Locating a target Young's modulus among crystals that contain silicon

Among 8 crystals that contain silicon, one with a Young's modulus of 404.01 GPa, within 10.00 GPa, is sought. Candidates are calculated one at a time with AM05 in VASP.

For each candidate the formation energy is known from earlier calculations and appears in the following table.

| candidate | formation energy (eV/atom) |
|---|---|
| SiC (zinc blende) | −0.26 |
| W2MoSi6 (C222) | −0.51 |
| SiGe (R-3m) | 0.02 |
| NiSi2 (I4/mmm) | −0.12 |
| NiSi2 (fluorite) | −0.48 |
| SiGe (wurtzite) | 0.03 |
| SiGe (zinc blende) | 0.02 |
| SiGe (Pmc2_1) | 0.02 |

Earlier results for crystals that contain silicon show that those with a higher formation energy mostly have a lower Young's modulus. The choice of candidate follows this rule.

The calculation for SiGe (Pmc2_1), taken first, yields 136.86 GPa. The result is too low, which points to a lower formation energy. The next candidate is therefore NiSi2 (fluorite), with a formation energy of −0.48 eV/atom, and it gives 146.66 GPa. Since the result is too low, W2MoSi6 is taken next, with its lower formation energy of −0.51 eV/atom. It gives 404.81 GPa. This crystal is therefore the one sought, found after three runs.